**Finding the strain along [1-100] under uniaxial stress that gives TaMoTe2Se2 (P-6m2) the required volume per atom**

This search finds the strain along [1-100] under uniaxial stress that brings the volume per atom of TaMoTe2Se2 (P-6m2) to 25.260 Å³, with a tolerance of 0.030 Å³. All runs were done with optB88-vdW in CP2K. Only the settings -2.4, -1.2, 0, +1.2 and +2.4 % can be used here, so any value in between has to be judged from these runs.

Starting at 0 %, we obtain 24.939 Å³. The current value is too low, and stretching a crystal usually gives it more volume. This points to +1.2 % as the next setting. The run gives 25.089 Å³. A linear estimate from the last two runs puts the target near +2.6 %. We run at +2.4 %, the closest available setting, and get 25.244 Å³. That meets the target within the tolerance, which ends the search after three runs.